There are 8 crystals that contain magnesium to choose from. The aim is a minimum direct gap of 3.78 eV, within 0.10 eV. Candidates are calculated one after the other with PBE+U in VASP. The crystal structures had been relaxed beforehand with PBE. The table gives the mean atomic mass of each candidate. These values are known in advance.

```
candidate        mean atomic mass (u)
MgZnO2 (Cmmm)                   30.42
Mg2Cd3S5 (R3m)                  54.61
MgZnO2 (Pmn2_1)                 30.42
Mg2As2O7 (C2/m)                 28.22
MgCO3 (R-3c)                    16.86
MgH4BrClO2 (Cm)                 19.52
Mg3Zn2O5 (R-3m)                 28.37
MgZnSeS (P3m1)                  50.18
```

The choice is guided by a trend. For crystals that contain magnesium, those with a higher mean atomic mass mostly show a smaller minimum direct gap.

The first candidate is MgZnO2 (Pmn2_1). Its minimum direct gap comes out as 2.25 eV. The value is too low. A lower mean atomic mass is called for, so MgCO3 comes next (16.86 u). The result is 5.64 eV. A straight line through the last two results puts the target at a mean atomic mass of about 24.30 u. Of the remaining candidates, Mg2As2O7 comes nearest, at 28.22 u. It gives 3.00 eV. Too low. We move to a lower mean atomic mass and select MgH4BrClO2, with 19.52 u. There the value is 4.45 eV. The search ends here without a match. The results so far, together with the rule that guided the search, place the wanted crystal at a mean atomic mass between 19.52 u and 28.22 u. None of the untried candidates lies in that range. The closest result was that of MgH4BrClO2, at 4.45 eV.